## Finding the pressure that gives Ta2O5 (Pmmn) the wanted lattice parameter b

This entry tracks the search for the pressure that brings the lattice parameter b of Ta2O5 (Pmmn) to 13.0793 Å, within 0.0100 Å, using PBE calculations in ABINIT. The available runs cover 0, 3, 6 and 12 GPa, and nothing in between or beyond.

The first run, at 0 GPa, gives 13.1304 Å. So far the result is too high. We know that pressure usually shortens the lattice parameters, so the search moves to 6 GPa. That run gives 13.0162 Å. From the last two runs, a linear estimate gives roughly 2.7 GPa. The next run is at 3 GPa, the nearest available, and gives 13.0770 Å. This is close enough to the target of 13.0793 Å, and the search ends after three runs.